Matching a target density within a set of crystals of three elements

Among 14 crystals of three elements, one with a density within 0.200 g/cm³ of 7.980 g/cm³ is sought. Calculations are performed with LAK in VASP for a single candidate at a time.

The mean atomic mass of each candidate is already known and is listed below.

```
candidate  structure  mean atomic mass (u)
TiAl3N4        P-43m                  23.1
Ca2NCl          R-3m                  32.4
MnNiO2          P2/m                  36.4
B2SbAs         P-4m2                  54.6
ScInN2          P3m1                  46.9
BaPbO3          Imma                  78.5
MoPbO4        I4_1/a                  61.2
CaCO3           R-3c                  20.0
GeSiC2         P-4m2                  31.2
Zr6FeTe2       P-62m                  95.4
Ga3InP4        P-4m2                  56.0
Ca4Bi2O       I4/mmm                  84.9
AlIn3N4         R-3m                  53.4
SrMgS2          R-3m                  44.0
```

In earlier results for crystals of three elements, the crystals with a higher mean atomic mass mostly also have a higher density. The search makes use of this.

Starting with MoPbO4, one obtains a density of 6.666 g/cm³. Since the result is too low, the search moves to a higher mean atomic mass. The candidate BaPbO3, whose mean atomic mass is 78.5 u, gives 7.965 g/cm³. Accordingly, this is the crystal sought, and the search is concluded.